Which of 11 crystals of space group P-6m2 that contain bromine has an effective hole mass of 0.27 mₑ, within 0.05 mₑ? We calculate the effective hole mass for one candidate at a time with PBE in VASP 6.6.1.

Each candidate's minimum direct gap, taken from earlier calculations:

| candidate | minimum direct gap (eV) |
|---|---|
| Rb3BrCl2 | 4.227 |
| In3I2Br | 1.098 |
| Li3BrCl2 | 4.643 |
| Tl3Br2Cl | 2.132 |
| Cs2Cd2Br3Cl3 | 3.146 |
| Ag3I2Br | 0.840 |
| In3BrCl2 | 1.288 |
| Tl3I2Br | 2.010 |
| Tl3BrCl2 | 2.209 |
| Mn2BiBr | 0.354 |
| CsRbMg2Br6 | 3.922 |

Earlier results for crystals of space group P-6m2 that contain bromine link the two properties: a larger minimum direct gap usually means a larger effective hole mass. We use this to choose.

Cs2Cd2Br3Cl3 is tried first. Its effective hole mass is 1.03 mₑ. The result exceeds the target, so a smaller minimum direct gap is needed. In3BrCl2 has 1.288 eV and gives 0.31 mₑ. That matches the target of 0.27 mₑ. The search ends here.